**Screening germanium-doped crystals for a target substitution energy**

This memo tracks a search over 13 germanium-doped crystals. Target substitution energy: 3.17 eV, within 0.10 eV. Runs use PET-OMAD-S in UPET, one crystal at a time.

Earlier runs already give the change in volume per atom for all candidates. See the table.

| candidate | crystal structure | defect | change in volume (%) |
|---|---|---|---|
| Ga3Sb2As | P3m1 | Ge-doped, +3% biaxial strain in the (0001) plane, cell of 24 atoms | −0.953 |
| InAs | zinc blende | Ge-doped, cell of 32 atoms | −0.990 |
| ScPd6Sb | P4/mmm | Ge-doped, cell of 32 atoms | −1.051 |
| GaAlP2 | P-4m2 | Ge-doped, cell of 32 atoms | −0.168 |
| Al4PN3 | P3m1 | Ge-doped, cell of 32 atoms | 0.175 |
| TiTa2Si2 | P4/mbm | Ge-doped, cell of 30 atoms | 0.419 |
| LiBC | P6_3/mmc | Ge-doped, cell of 54 atoms | 3.624 |
| Al3SbAs2 | Imm2 | Ge-doped, cell of 30 atoms | 0.053 |
| Sc4Al2GaInN8 | P2/m | Ge-doped, cell of 32 atoms | 1.499 |
| TaSiAs | P4/nmm | Ge-doped, cell of 24 atoms | 0.593 |
| AlGaAg2Te4 | I-4 | Ge-doped, cell of 32 atoms | 0.633 |
| Si5Sn | Fmm2 | Ge-doped, cell of 36 atoms | 0.319 |
| BiSb3 | R3m | Ge-doped, cell of 28 atoms | −1.233 |

In earlier results for germanium-doped crystals, change in volume per atom and substitution energy mostly rise together. A larger change in volume per atom points to a higher substitution energy. The next candidate is picked on that basis.

Start: Ge-doped Al3SbAs2, with a substitution energy of 1.01 eV. Too low. We choose Ge-doped LiBC, with a larger change in volume per atom of 3.624 %. It gives 3.15 eV. This is the crystal in question, and the search is done.